### Selection of a crystal with a specified band gap from crystals of four elements

The question addressed was which of 11 crystals of four elements attains a band gap of 0.702 eV, within 0.100 eV. The band gap was calculated successively for single candidates, using PBEsol with Quantum ESPRESSO.

For each candidate, the mean nearest-neighbour distance was determined in earlier calculations. These values are listed in the following table.

| candidate | structure | mean nearest-neighbour distance (Å) |
|---|---|---|
| ZnIn4CdS8 | F-43m | 2.49 |
| Mg2HgSeS2 | P3m1 | 2.50 |
| Cs2NaInF6 | Fm-3m | 2.32 |
| BaHfGa2O6 | I-42m | 2.07 |
| VBe2BO6 | R3 | 1.51 |
| Cd3HgTeSe3 | P3m1 | 2.66 |
| MgZn3Cd3Se7 | R3m | 2.50 |
| SrTiGa2O6 | R32 | 1.92 |
| GaCuSeO | P3m1 | 2.03 |
| La2ZnNiSb4 | P-4m2 | 2.90 |
| RbLaHf2O6 | P4/mmm | 2.20 |

In earlier results for crystals of four elements, candidates with a larger mean nearest-neighbour distance mostly showed a smaller band gap. The search is directed accordingly. A first calculation for La2ZnNiSb4 gave 0.000 eV. A result below the target was obtained, so Cd3HgTeSe3 was selected, having a smaller mean nearest-neighbour distance of 2.66 Å. The calculation gave 0.000 eV. The value falls short of the target. Accordingly, Mg2HgSeS2, whose mean nearest-neighbour distance is smaller at 2.50 Å, was calculated next and yielded 0.605 eV. The target of 0.702 eV is thus met within the tolerance, and the search is concluded after three runs.